## The strain along [110] under uniaxial stress that gives CrWN (P4/nmm) a chosen mean nearest-neighbour distance

The target is a mean nearest-neighbour distance of 2.055 Å for CrWN (P4/nmm), with a tolerance of 0.001 Å. The setting varied is the strain along [110] under uniaxial stress. Each run uses PET-OMat-S in UPET 0.3.1. Calculations could be carried out at -1, 0, +1 and +2 % and at no other settings.

We begin at 0 %. The result is 2.068 Å. The target is lower than this. A second point at -1 % is taken to find the direction. It returns 2.069 Å. That step led away from the target. So the next setting is +1 %, in the opposite direction. The result is 2.061 Å. A linear estimate from the last two points puts the target near +2.5 %. We run at +2 %, the closest setting available. The result is 2.055 Å. This is close enough to the target value of 2.055 Å. The search therefore ends.